Which of 15 crystals of four elements has a volume per atom of 26.7 Å³, within 0.6 Å³? We calculate the volume per atom for one candidate at a time with LDA in the unnamed code.

The candidates and their known mean atomic mass are as follows.

```
candidate             mean atomic mass (u)
ZrTlCuN2 (P-4m2)                     77.43
La2MnRuO6 (Fm-3m)                    52.98
ScAlGa2Se6 (R3)                      68.52
Al3Ga3Sb5As (Cm)                     81.15
Sr2Cu3Cl2O4 (I4/mmm)                 45.52
YTi2CoH6 (Amm2)                      24.96
YbWSnO6 (P4mm)                       63.51
Li2BiAsO6 (P4/m)                     39.38
Al2Ga4PN5 (P3m1)                     36.16
GaAgSeO (R3m)                        68.14
FeNiPt2Si2 (R-3m)                    93.48
Ba2Cu3Cl2O4 (I4/mmm)                 54.56
BaCaZr2O6 (P4/mmm)                   45.59
TaMo2SnSe8 (P-6m2)                   93.61
Ge2Pb2Te3Se3 (Cm)                   117.94
```

Looking at earlier results for crystals of four elements, a higher mean atomic mass usually comes with a larger volume per atom. The search makes use of this.

The search opens with GaAgSeO, and its volume per atom is 14.8 Å³. The last result is too low, which points to a crystal with a higher mean atomic mass. For Ge2Pb2Te3Se3, with 117.94 u, we get 26.3 Å³. So this crystal is the one sought, found in two runs.